### Finding a crystal with a chosen minimum direct gap among crystals of two elements

Target: minimum direct gap of 0.627 eV ± 0.100 eV among 11 crystals of two elements. Candidates are calculated one by one with AM05 in Elk. Before the calculations, each structure was relaxed using r2SCAN. Candidates with their known mean atomic mass:

| candidate | structure | mean atomic mass (u) |
|---|---|---|
| CdSe | wurtzite | 96 |
| ZnH2 | rutile | 22 |
| CdSe | zinc blende | 96 |
| AlP | zinc blende | 29 |
| CdS | wurtzite | 72 |
| TaN | I4_1md | 97 |
| CuI | zinc blende | 95 |
| HfO2 | fluorite | 70 |
| ZnSe | zinc blende | 72 |
| GaN | zinc blende | 42 |
| TiO2 | I4_1/amd | 27 |

Earlier results for crystals of two elements show that those with a higher mean atomic mass mostly have a smaller minimum direct gap. This guides the choice of the next candidate. The search starts at CuI, which gives a minimum direct gap of 1.168 eV. The result is too high. Moving to a higher mean atomic mass, CdSe (wurtzite) at 96 u gives 0.579 eV. The search ends with CdSe (wurtzite) at 0.579 eV. Target 0.627 eV, two runs in total.